This search asks which of 8 crystals of four elements reaches a volume per atom of 9.34 Å³, within 0.20 Å³. We use PBE+U in VASP 6.6.1 and calculate one candidate at a time. We do not need to calculate the mean atomic mass, because it is already known for all candidates, and the table lists it.

```
candidate	structure	mean atomic mass (u)
MnCuAsO4	Pnma	37
Li3NbNi2O6	C2/m	27
MnAlBO4	Ccc2	22
Cs2K2Co3O5	P-1	50
CaFeCuF7	C2/c	29
Na3Gd3WSi4	P3m1	76
Eu3AlO4F	I4/mcm	63
TiSnPb2O6	P4/mmm	68
```

A useful guide here comes from earlier results for crystals of four elements. In these, a higher mean atomic mass is mostly found together with a larger volume per atom, and we chose candidates accordingly. Our first choice is Cs2K2Co3O5, with a calculated volume per atom of 18.24 Å³. The result is above the target. Following the rule of thumb, we turn to a lower mean atomic mass and try Li3NbNi2O6 (27 u), which gives 9.35 Å³. This crystal is therefore the one we set out to find, with 9.34 Å³ as the target, and no further candidates needed checking.